CsSnI2Br (P4/mmm): biaxial strain in the (001) plane required for a target band gap

For CsSnI2Br (P4/mmm), the biaxial strain in the (001) plane giving a band gap of 0.501 eV within 0.009 eV is sought by calculation (r2SCAN, GPAW). The calculations can be done at -1.5, -0.75, 0, +0.75 and +1.5 % and at no other settings.

Run 1, at 0 %, gives 0.461 eV. With the value too low and only one run so far, the next run is at +1.5 %. It gives 0.544 eV. A straight line through the last two runs reaches the target at about +0.72 %. Nearest available setting +0.75 %: 0.504 eV. The target was 0.501 eV, and this result is within tolerance. Done.